# Exercise: the mean nearest-neighbour distance of HfO2 (P4_2/nmc) as a function of the biaxial strain in the (001) plane

For HfO2 (P4_2/nmc), we look for the biaxial strain in the (001) plane at which the mean nearest-neighbour distance comes to 2.0429 Å, allowing a deviation of 0.0020 Å. Each run uses PET-MAD-S 1.6+D3(BJ) in UPET 0.3.1. Calculations are available only at the following settings: -3.6, -2.4, -1.2 and 0 %.

At 0 %, the first result is 2.0560 Å. The value so far is too high. Because stretching a crystal usually moves its atoms apart, the next setting should lie on the side this indicates, so we try −2.4 %. It gives 2.0316 Å. Fitting a straight line to the last two results puts the target at roughly −1.3 %. Running at −1.2 %, the nearest setting, gives 2.0439 Å. That value lies close enough to the target of 2.0429 Å, and the search stops after three runs.